At what share of O replaced by S would the band gap of Li2CO3 (C2/c) reach 1.42 eV, within 0.09 eV? Calculations with PBE in GPAW were used to find out. All crystal structures had been relaxed beforehand using PBEsol. Only a fixed set of settings was available for the simulations: 0, 16.7, 66.7, 83.3 and 100 %.

A first calculation at 16.7 % yielded 3.67 eV. The first value was too high. Without knowing which way to move, we ran a second calculation at 66.7 %, which gave 1.91 eV. A linear estimate from the last two runs put the target near 81 %, so the run was made at 83.3 %, the closest setting available. It gave 1.71 eV. Since the last step had not gone far enough, a run at 100 % followed. It gave 1.48 eV. This result fell within the tolerance, so no further runs were needed. In all, the search took four runs.